# Screening crystals of space group P6_3/mmc for a target volume per atom

This search goes through 9 crystals of space group P6_3/mmc, calculating the volume per atom of each in turn with PBE+U in VASP, until one reaches 31.87 Å³ within 0.20 Å³. Listed below: the known mean atomic mass of all candidates.

```
candidate,mean atomic mass (u)
Sr3VCr2O9,37
RbK2Mn3F9,33
Gd2Ga3Ru,104
Eu9PdW4,158
K3VGe2O7,33
EuCrAl3,57
GdNi5Pb,94
Li3Gd2Os,88
Na3VGe2O7,29
```

For crystals of space group P6_3/mmc, a higher mean atomic mass has mostly gone with a larger volume per atom in earlier results. The choice is guided by that.

Starting with GdNi5Pb gives 14.94 Å³. Too low. Turning to a higher mean atomic mass, the next candidate is Eu9PdW4 (158 u), which gives 31.88 Å³. That matches the target of 31.87 Å³, so this is the crystal the search was looking for. Total: two runs.